To determine the strain along [111] under uniaxial stress at which Sc3TiN4 (Pm-3m) attains a mean nearest-neighbour distance of 2.2106 Å, within 0.0007 Å, a series of PBEsol calculations was carried out in the unnamed plane-wave code. Only the settings 0, +1, +2 and +3 % can be examined, as the runs are restricted to these values.

At 0 %, the initial run yields 2.1958 Å.

Because stretching a crystal usually moves its atoms apart, a result that is too low points to the side of the range where +1 % lies, and the run at that setting gave 2.2004 Å.

From the last two runs, a linear estimate puts the target at roughly +3.2 %. The closest setting that can be used is +3 %, where the value is 2.2103 Å.

That result falls within the tolerance, which brought the search to an end.